Goal: the biaxial strain in the (001) plane at which the mean nearest-neighbour distance of Si4GeSn2C (Cm) reaches 2.186 Å, within 0.001 Å. Calculations use LDA in CP2K 2026.2. Calculations can be done for -0.75, 0, +0.75 and +1.5 % and for no other settings.

First setting 0 %. The value comes out as 2.179 Å.

The result is too low. From physics, stretching a crystal usually moves its atoms apart. That points to +0.75 % as the next setting. +0.75 % gives 2.185 Å. The target was 2.186 Å. This result is within the tolerance. No further runs are needed.